We look for the strain along [001] under uniaxial stress at which CaMnSi (P4/nmm) has a volume per atom of 20.11 Å³, within 0.02 Å³, and run PBE calculations in VASP to find it. For this question, the data set offers runs at -0.75, 0, +0.75 and +1.5 % and nowhere else.

Starting at 0 %, the calculation gives 20.01 Å³. The value so far is too low. Since stretching a crystal usually gives it more volume, the search moves to +0.75 %, which gives 20.11 Å³. This value falls within the tolerance of the target, so the search ends here after two runs.